Which biaxial strain in the (001) plane gives BeO (P4_2/mnm) the wanted strain normal to the plane

r2SCAN calculations in the unnamed code are used to find at which biaxial strain in the (001) plane the strain normal to the plane of BeO (P4_2/mnm) equals 0.561 %, within 0.090 %. Calculations can be carried out only at the following settings: -2, -1, +1 and +2 %.

Starting at +2 %, the result is -0.838 %. Because a crystal that is stretched in a plane usually gets thinner across it, a value that is too low indicates which side to search next. The choice is +1 %, giving -0.437 %.

This moved toward the target without reaching it, so -1 % is tried next and gives 0.507 %. This is within the tolerance of the target, and the search ends.